For SiO2 (P3_221), the aim is a minimum optical phonon frequency of 107.51 cm⁻¹, within 0.90 cm⁻¹, and the biaxial strain in the (0001) plane needed for it is sought through calculations with PBEsol in VASP. Runs could be performed at -1, 0, +1 and +2 % and at no other settings.

Starting at 0 %, the value obtained is 121.33 cm⁻¹. Since the value is too high and a single run gives no direction, a second one follows at +2 %, yielding 107.27 cm⁻¹. Since this is within the tolerance of the target value, the search was complete after two runs. Interpolating between the runs places the exact value of 107.51 cm⁻¹ at about +1.97 %.